We search 10 crystals of space group I-4m2 for one with a minimum direct gap of 4.382 eV. A deviation of up to 0.100 eV is accepted. Each candidate is calculated in turn with HSE06 in VASP. Before these calculations, the structures were relaxed with another method. That method was PBEsol. For every candidate, the mean atomic mass is known beforehand. The following table gives it.

```
candidate,mean atomic mass (u)
Hf2TiSiO8,46.7
Zn2HgTe2Se,110.9
Cu2AgBr3,79.1
Cu2AgI3,102.6
Cu2AgCl3,56.9
LaTaSi2O8,42.0
Ga2InSbP2,73.0
HfTiSi2O8,34.2
TiSiSn2O8,36.8
ZrSi2SnO8,32.8
```

Earlier results for crystals of space group I-4m2 help here. In them, mean atomic mass and minimum direct gap mostly move in opposite directions. The choice of candidate follows from this. ZrSi2SnO8 is the first candidate. It gives a minimum direct gap of 4.670 eV. The value is too high. We therefore choose a crystal with a higher mean atomic mass. That crystal is HfTiSi2O8, with 34.2 u. It gives 4.380 eV. This value is close enough to 4.382 eV. The search is complete after two runs.